# Searching crystals that contain bismuth for a chosen formation energy

We're looking among 12 crystals that contain bismuth for one with a formation energy of -1.48 eV/atom, give or take 0.09 eV/atom. Each candidate is calculated with PBE in Quantum ESPRESSO, one after the other. We can start from what earlier calculations tell us, namely the volume per atom of each candidate:

| candidate | structure | volume per atom (Å³) |
|---|---|---|
| GaIn2BiSe6 | R3 | 26.88 |
| K4BiAsO5 | Amm2 | 22.54 |
| KZr2BiO6 | Pmm2 | 14.80 |
| NiPdBi2 | P-3m1 | 21.53 |
| BaBi2 | P6/mmm | 39.94 |
| NaTi2BiO6 | P4mm | 13.27 |
| Li3BiO4 | Pmn2_1 | 12.37 |
| Li2NbBiO6 | R-3 | 11.60 |
| LaGa2BiO6 | R32 | 12.12 |
| Li3Bi | P6_3/mmc | 21.13 |
| InCu3AgBi | P-6m2 | 18.52 |
| NbPb2BiO6 | P4/mmm | 15.61 |

So for crystals that contain bismuth, the earlier results suggest a rule: when the volume per atom is larger, the formation energy is mostly higher too. We use that to pick candidates. We start with Li2NbBiO6, and its formation energy comes out at -1.86 eV/atom. We're under the target, so the next candidate should have a larger volume per atom. KZr2BiO6 has 14.80 Å³, and it comes out at -2.60 eV/atom. The rule of thumb doesn't hold for KZr2BiO6: the result got further from the target, so other things matter besides the volume per atom. We're under the target, so the next candidate should have a larger volume per atom. K4BiAsO5 has 22.54 Å³, and it comes out at -1.34 eV/atom. Using a straight line through the two latest results, we'd want a volume per atom of about 21.68 Å³. Among those left, NiPdBi2 is nearest at 21.53 Å³, and its result is -0.15 eV/atom. Against what the rule of thumb suggests, NiPdBi2 takes us further from the target, which shows the volume per atom isn't the whole story. We're over the target, so the next candidate should have a smaller volume per atom. NbPb2BiO6 has 15.61 Å³, and it comes out at -1.44 eV/atom. This is close enough to the target of -1.48 eV/atom, so the search can stop with this crystal.